Which of 10 crystals of space group Cmmm that contain nickel reaches a maximum zone-centre phonon frequency without LO shift of 261.70 cm⁻¹? A deviation of up to 7.00 cm⁻¹ is accepted. The candidates are calculated one after the other, using PBEsol in the unnamed code. Input data: the mean nearest-neighbour distance of each candidate, from earlier calculations.

```
candidate  mean nearest-neighbour distance (Å)
Y2AlGaNi8                                 2.48
In3Ni2Ag                                  2.64
In3Ni2Au                                  2.65
Al4Ni3Ag                                  2.52
Fe5Ni                                     2.41
In3Ni2Cu                                  2.60
Al4Ni3Cu                                  2.49
Al4Ni3Pt                                  2.50
In3CoNi2                                  2.57
BaNi3O4                                   1.97
```

Guide for the search: earlier results for crystals of space group Cmmm that contain nickel. In these, the maximum zone-centre phonon frequency without LO shift is mostly lower where the mean nearest-neighbour distance is larger. The search starts with Al4Ni3Cu. The calculated maximum zone-centre phonon frequency without LO shift is 371.02 cm⁻¹. The last result is too high. A crystal with a larger mean nearest-neighbour distance is next. This is In3Ni2Au, with a mean nearest-neighbour distance of 2.65 Å. It gives 230.88 cm⁻¹. A linear estimate from the last two results gives a mean nearest-neighbour distance of about 2.61 Å. The closest remaining candidate is In3Ni2Cu, with 2.60 Å. Its result is 247.22 cm⁻¹. By a straight line through the last two points, the target needs a mean nearest-neighbour distance of about 2.56 Å. Of the remaining crystals, In3CoNi2 is closest with 2.57 Å. It yields 258.85 cm⁻¹. This is the crystal looked for. The search concludes.